# Matching a target density within a set of crystals that contain mercury

Search among 15 crystals that contain mercury for a density of 13.0 g/cm³, within 0.2 g/cm³. Method: PET-OMAD-S in UPET, one candidate per run. Known mean atomic mass for all candidates:

```
candidate,structure,mean atomic mass (u)
ZnHg2PbTe4,R3m,148.0
KHgS,C2/m,90.6
CdHgS2,P6_3mc,94.3
MgHgS2,P-4m2,72.3
MgHg3Se2S2,P3m1,106.0
ZnCdHgTe3,P3m1,126.9
Hg4SeS3,Pm,122.2
Hg3Te2Se,P-3m1,156.0
ZnHgTeSe,R3m,118.1
Hg2Pd,P4/mmm,169.2
HgZnTe2,R3m,130.3
HgSnTeSe,R3m,131.5
NaHg2,P6/mmm,141.4
Mg2Hg2Te2SeS,Pmm2,102.0
ZrCuAgHgS4,I-4,73.9
```

For crystals that contain mercury, earlier results indicate that mean atomic masses and densities mostly rise together. Candidates are chosen accordingly.

The first candidate is ZnCdHgTe3, with a density of 6.5 g/cm³.

The value is too low. Hg2Pd, with a higher mean atomic mass of 169.2 u, comes next and gives 13.0 g/cm³.

This crystal satisfies the search for 13.0 g/cm³. Total: two runs.